Search over strain along a shortest lattice vector under uniaxial stress for a wanted electron affinity in Sb2S3 (single layer)

Search over strain along a shortest lattice vector under uniaxial stress for Sb2S3 (single layer), target electron affinity 4.184 eV within 0.010 eV, using PBEsol in VASP. Choice of setting is restricted to -1.6, -0.8, 0, +0.8 and +1.6 %.

Start at 0 %, giving 4.254 eV. Above target, direction unknown. Second run at +1.6 %: 4.392 eV. A straight line through the last two results points to about −0.81 %. −0.8 % is the nearest setting and gives 4.186 eV. The target of 4.184 eV is met within tolerance, so the search stops here.